Matching a wanted Debye temperature within crystals of space group C2 that contain oxygen

We look for a crystal with a Debye temperature of 449.93 K, give or take 10.00 K, among 13 crystals of space group C2 that contain oxygen. Each candidate is calculated in turn with SevenNet-l3i5 in SevenNet 0.13.0. The candidates and their volume per atom, as known from earlier calculations, are these:

```
candidate    volume per atom (Å³)
YAlSi2O7                     11.3
LiAl4Cu3O8                   11.7
LaYTa2O8                     13.4
Ge2SnO6                      15.6
ScGaSi2O7                    11.2
LaYNb2O8                     13.6
LuScSi2O7                    12.2
Na2TaNbO6                    14.1
MgZn3Ge4O12                  12.3
GeC3O8                        9.4
Sb2AsPO10                    13.5
La2TaNbO8                    14.2
K6TaNbO16                    16.1
```

In crystals of space group C2 that contain oxygen, as earlier results show, the Debye temperature mostly decreases as the volume per atom becomes larger. This served as our guide in the search. We start with YAlSi2O7, which gives 634.23 K. Since the value is too high, the next choice is LaYNb2O8, with a larger volume per atom of 13.6 Å³. Its result is 377.36 K. A straight-line estimate through the latest two results gives a volume per atom of about 13.0 Å³. Of the candidates not yet calculated, LaYTa2O8 lies nearest, at 13.4 Å³, and yields 395.51 K. The result is below the target. We therefore pick MgZn3Ge4O12, whose volume per atom is smaller at 12.3 Å³, and obtain 385.79 K. The result for MgZn3Ge4O12 moved away from the target, against the rule of thumb, so the volume per atom is not all that counts. We continue the search. Since the value is too low, the next choice is LiAl4Cu3O8, with a smaller volume per atom of 11.7 Å³. Its result is 448.65 K. That matches the target of 449.93 K, and the search stops after five runs.